Calculations with WC in SIESTA are used to identify which of 15 crystals of space group P4/mmm has a mean nearest-neighbour distance of 3.107 Å, within 0.040 Å. The candidates are treated one at a time.

The mean atomic mass of each candidate is already known and is listed below.

| candidate | mean atomic mass (u) |
|---|---|
| Ba2SnPbO6 | 70 |
| NiRuGe2 | 76 |
| TiNbCN | 42 |
| Sr2TiVO6 | 37 |
| NaSnBi2 | 140 |
| CoPt | 127 |
| SnSb | 120 |
| ZrGe2SnO6 | 45 |
| TiTaCN | 64 |
| Pb4Te2SeS | 149 |
| SrCaO2 | 40 |
| NaAgO | 49 |
| Cs2LiInI6 | 115 |
| TiVCN | 31 |
| NaInO | 51 |

Within crystals of space group P4/mmm, earlier results show a larger mean nearest-neighbour distance mostly accompanying a higher mean atomic mass, which guides the selection.

The first candidate is SrCaO2, whose mean nearest-neighbour distance comes out as 2.485 Å. With the value too low, NiRuGe2 is chosen next for its higher mean atomic mass of 76 u. Its result is 2.566 Å. Since the value is too low, a candidate with a higher mean atomic mass follows, namely CoPt with 127 u. The calculation gives 2.630 Å. The result lies below the target. Moving to a higher mean atomic mass, the next candidate is Pb4Te2SeS, at 149 u, and it gives 3.134 Å. Having reached the target after four runs, the search ends with this crystal.